The question is which biaxial strain in the (11-20) plane brings the volume per atom of ScGaN2 (P3m1) to 13.43 Å³ within 0.03 Å³. It is answered by runs with BLYP in SIESTA 5.4.2. Results can be obtained at -2, -1, 0, +1 and +2 % only.

The first run is at 0 % and gives 13.75 Å³. So far the value is too high. It is known that stretching a crystal usually gives it more volume. This points to -2 % as the next setting. The result is 13.44 Å³. This matches the target of 13.43 Å³ within the tolerance. The search stops here.